The question here is at which share of Cl replaced by Br the mean nearest-neighbour distance of NaCl (rock salt) reaches 2.93 Å, within 0.01 Å. We'll answer it with PBE calculations in GPAW. The runs are limited to 0, 25, 50, 75 and 100 %, with nothing in between.

Our first run is at 100 %, and it comes out at 3.02 Å.

Here the first run already used the outermost setting and landed too high. With only one side left to try, we take 50 %, and the result is 2.93 Å. This result meets the target within the tolerance, and with two runs made, we're finished.